**Reaching a target band gap in WSe2 (P6_3/mmc) by adjusting the number of layers**

This section asks what number of layers brings the band gap of WSe2 (P6_3/mmc) to 1.624 eV. A tolerance of 0.030 eV applies, and the calculations use LDA in FLEUR MaX-R8.1. The atomic positions and cell shapes had been optimised with PBE+D3(BJ) in advance. No settings other than 1, 2, 3 and 4 layers can be run.

The initial run is made at 2 layers and gives 1.224 eV. This value is too low. One run does not show which way to move, so a second run is made at 4 layers. It gives 0.966 eV. The value moved away from the target. A run on the opposite side, at 1 layer, gives 1.619 eV. With this value the target is reached within the tolerance. The search is complete.

The following table summarizes every run in chronological order.

| layers | band gap (eV) |
|---|---|
| 2 | 1.224 |
| 4 | 0.966 |
| 1 | 1.619 |